Searching crystals that contain antimony for a wanted Young's modulus

Among 15 crystals that contain antimony, we want one whose Young's modulus comes to 187.21 GPa, within 6.00 GPa. The calculations use SevenNet-0 in SevenNet, one candidate at a time. Each candidate's formation energy is known from earlier calculations, as shown in this table:

| candidate | structure | formation energy (eV/atom) |
|---|---|---|
| Ga5InSb3As3 | Cm | -0.21 |
| Li2TaSbO6 | R3 | -2.22 |
| Ga3InSb2AsP | Cm | -0.20 |
| NaTa2Ag3Sb2O12 | R3 | -1.65 |
| Sn2Sb2O7 | Fd-3m | -1.40 |
| Sn4Bi3SbO14 | R-3m | -1.50 |
| CuAgSi4Sb6 | Cm | 0.16 |
| AlGaAuSb3 | Imm2 | -0.09 |
| Al2In4Sb5P | P3m1 | -0.12 |
| Al5InSbAs4P | Cm | -0.41 |
| Ga8Sb3As2P3 | Pm | -0.26 |
| LiLuRhSb | F-43m | -0.79 |
| Al3SbAs2 | P3m1 | -0.37 |
| La4BiSb | I4mm | -0.83 |
| NaSbSe2 | R-3m | -0.65 |

For crystals that contain antimony, a higher formation energy mostly goes with a lower Young's modulus, as earlier results show. That helps us decide which candidate to try.

We begin with Li2TaSbO6, and the result is 217.74 GPa. We are above the target, which points to a higher formation energy. The next candidate is Sn4Bi3SbO14, with a formation energy of -1.50 eV/atom, and it gives 172.56 GPa. If we draw a straight line through the last two results, the target falls at a formation energy of about -1.73 eV/atom. The closest remaining candidate is NaTa2Ag3Sb2O12 (-1.65 eV/atom), which gives 190.05 GPa. This is the one we were after, with the target of 187.21 GPa met, and the search ends after three runs.